Searching crystals that contain aluminium for a chosen minimum direct gap

Here the task was to find, among 8 crystals that contain aluminium, a crystal with a minimum direct gap of 3.46 eV (tolerance 0.06 eV). We worked through them one by one with HISS+SOC calculations in the unnamed code. Here is the mean nearest-neighbour distance for each candidate, as known from earlier calculations.

| candidate | structure | mean nearest-neighbour distance (Å) |
|---|---|---|
| Al3Ga2InAs6 | P3m1 | 2.464 |
| Al3Ga2InN6 | P3m1 | 1.909 |
| Al3Ga2InP6 | P3m1 | 2.375 |
| AlIn3Sb4 | P3m1 | 2.754 |
| AlIn3P4 | P3m1 | 2.467 |
| Al5As4P | Imm2 | 2.416 |
| Al3Ga2InSb6 | P3m1 | 2.667 |
| AlIn3As4 | P3m1 | 2.555 |

Among crystals that contain aluminium, earlier results showed a larger mean nearest-neighbour distance mostly going with a smaller minimum direct gap, and that guided which candidate we picked. We started with Al3Ga2InP6, which gave 2.38 eV. Since the result was below the target, we moved to a smaller mean nearest-neighbour distance and took Al3Ga2InN6 (1.909 Å), which gave 3.49 eV. This was the crystal we wanted, so we stopped there.